### Finding the pressure that gives a target band gap for Si3N4 (P6_3/m)

Question: at what pressure does the band gap of Si3N4 (P6_3/m) reach 5.03 eV, within 0.01 eV? I answered this with r2SCAN calculations in VASP 6.6.1. There are no runs outside 0, 2.5, 5 and 7.5 GPa, so intermediate settings cannot be checked.

Starting at 0 GPa gives 4.99 eV. Result of the first run is too low, and it was taken at the outermost setting. The search therefore continues on the only side left, with 2.5 GPa, giving 5.02 eV. That is within the tolerance of the target, so the search stops here after two runs.